# How to find the biaxial strain in the (001) plane that gives Ba2ZrS4 (I4/mmm) a wanted strain normal to the plane

At which biaxial strain in the (001) plane does the strain normal to the plane of Ba2ZrS4 (I4/mmm) reach -0.517 %, within 0.050 %? We answer this with calculations using PBEsol in VASP 6.6.1. Runs are available at -1, -0.5, +0.5 and +1 % and at no other settings.

Our starting point is -1 %, which gives 0.543 %. The result is too high, and a crystal that is stretched in a plane usually gets thinner across it. Following that, we choose -0.5 % for the next run and obtain 0.272 %. Drawing a straight line through the last two results, we expect the target near +0.96 %. We run at +1 %, the closest setting we can use, and get -0.541 %. We are now close enough to the target of -0.517 %, and the search is complete after three runs.